### A target minimum direct gap among crystals of space group I4/mmm

Among 8 crystals of space group I4/mmm, which has a minimum direct gap of 2.30 eV? We accept a deviation of 0.03 eV. The minimum direct gap comes from revPBE calculations in FLEUR, one candidate at a time. Before these calculations, each structure was relaxed with PBEsol. The mean atomic mass of every candidate is known in advance. It is listed below.

```
candidate	mean atomic mass (u)
Mg3Sn2O5	39.0
Na3Cl2F	26.5
Ba2TiO4	55.2
Mg3Cd2O5	37.8
Ag3Cl2F	68.9
TiPb2O4	75.2
Bi2SO2	96.4
Sr2TiO4	41.0
```

A guide for crystals of space group I4/mmm: when the mean atomic mass is higher, the minimum direct gap is mostly smaller. Earlier results show this.

The first calculation, for Sr2TiO4, gives a minimum direct gap of 2.21 eV. The result falls short of the target, so a lower mean atomic mass is needed. Mg3Sn2O5 has 39.0 u and gives 1.33 eV. The result for Mg3Sn2O5 went the wrong way. The mean atomic mass does not fully control the result. The search continues. Since the value is too low, the next candidate has a lower mean atomic mass. That is Na3Cl2F, with 26.5 u. Its result is 5.31 eV. With a straight line through the last two results, we expect the target near a mean atomic mass of 36.0 u. We take Mg3Cd2O5 (37.8 u) and get 2.28 eV. This is the crystal we looked for.